We look for the share of Ta replaced by V at which TaB2 (P6/mmm) has a shear modulus of 209.85 GPa. A result within 2.00 GPa of this counts as a match. All runs use PET-OMAD-S in UPET 0.3.1. The settings available to us are limited to 0, 33.3, 66.7 and 100 %, so the search has to stay within these values.

The first run, at 100 %, gives 234.10 GPa. A value that is too high at an extreme setting narrows the search a good deal: only the settings on one side are left. Following this, we move on to 66.7 %. The calculation gives 214.14 GPa. We are closer now, though not yet there. Continuing the same way to 0 % gives 181.91 GPa. Since the target is between what we found at 0 % and at 66.7 %, we next run at 33.3 %, which sits between these settings. The result is 208.88 GPa. Because this is within the tolerance, the search is finished after four runs.